This section determines the shear strain between [11-20] and [1-100] at which Ca2HN (P-3m1) attains a band gap of 1.55 eV, with a tolerance of 0.01 eV. All runs use WC in FLEUR. The calculations start from structures relaxed with another method, PBE. Calculations can be run only at the settings 0, +1.5, +3 and +4.5 %.

Starting at 0 %, we obtain 1.60 eV. The opening run sat at one end of the range of settings. Its value is too high. This leaves only the settings on one side. The search continues with +3 %, which yields 1.52 eV. A straight line through the last two runs reaches the target at about +1.9 %. The nearest available setting is +1.5 %, and it gives 1.56 eV. The tolerance is satisfied. The search therefore ends.

The runs discussed so far are summarised in the table below, in the sequence in which they were performed.

```
strain (%)  band gap (eV)
0                    1.60
3                    1.52
1.5                  1.56
```